This search looks among 8 crystals of space group P-3m1 that contain silver for one whose lattice parameter a is 4.20 Å within 0.02 Å, calculating candidates one by one with WC in GPAW. Each candidate's mean atomic mass, already known, appears in the table below.

```
candidate,mean atomic mass (u)
SrAg2Se2,92.26
CuAgGe2,79.17
SrAg2S2,73.50
SrAg2Te2,111.71
CuAgSn2,102.21
CuAgSb2,103.73
LiAgSi2B2,32.10
In2CuAg,100.26
```

Earlier results for crystals of space group P-3m1 that contain silver show that those with a higher mean atomic mass mostly have a larger lattice parameter a, and this guided the choice of candidates.

1. The first calculation, for CuAgSb2, yields 4.26 Å.
2. This is too high, so a crystal with a lower mean atomic mass comes next: In2CuAg, whose mean atomic mass is 100.26 u. It gives 4.19 Å.

This crystal therefore meets the target of 4.20 Å, which completes the search after two runs.